## Search over pressure for a set volume per atom in SrTi2SnO6 (P4/mmm)

Runs with CHGNet 0.3.0 in the chgnet package are used to pin down the pressure at which the volume per atom of SrTi2SnO6 (P4/mmm) equals 11.98 Å³, to within 0.03 Å³. We can run at 0, 2, 4 and 8 GPa and at no other settings.

The first run, at 0 GPa, gives 12.28 Å³. 2 GPa was chosen next because pressure lowers the volume per atom and the last value was too high. It comes out at 12.14 Å³. A straight line through the last two runs reaches the target at about 4.3 GPa. The nearest setting available is 4 GPa, which gives 11.99 Å³. This meets the target of 11.98 Å³ to within the tolerance, and the search ends.